One at a time, 16 crystals of space group Amm2 that contain phosphorus are calculated with r2SCAN in VASP until one shows a band gap of 1.34 eV, within 0.05 eV. Listed below is the mean atomic mass of every candidate, which is known in advance.

| candidate | mean atomic mass (u) |
|---|---|
| SnP2H5CI3 | 48.2 |
| AlIn3As2P2 | 72.9 |
| In5PS4Cl2 | 67.0 |
| Ga2In2AsP3 | 67.1 |
| Al8As5P3 | 42.7 |
| AlIn3Sb2P2 | 84.6 |
| ZnIn2SnP4 | 67.2 |
| In8As5P3 | 86.6 |
| AlGa3Sb2P2 | 67.7 |
| Sr4Bi2PN | 101.7 |
| Sc3Ir2RuP3 | 79.3 |
| B4PN3 | 14.5 |
| B8SbAsP6 | 29.3 |
| B4AsP3 | 26.4 |
| K6SbPTe8 | 88.0 |
| In4As3P | 89.4 |

Earlier results for crystals of space group Amm2 that contain phosphorus show that those with a higher mean atomic mass mostly have a smaller band gap, which guides the choice among these candidates.

1. First comes Sc3Ir2RuP3, with a band gap of 0.00 eV.
2. The value falls short, so the choice falls on a lower mean atomic mass: B4AsP3 (26.4 u) yields 1.32 eV.

The crystal thus meets the target within the tolerance, and the search ended.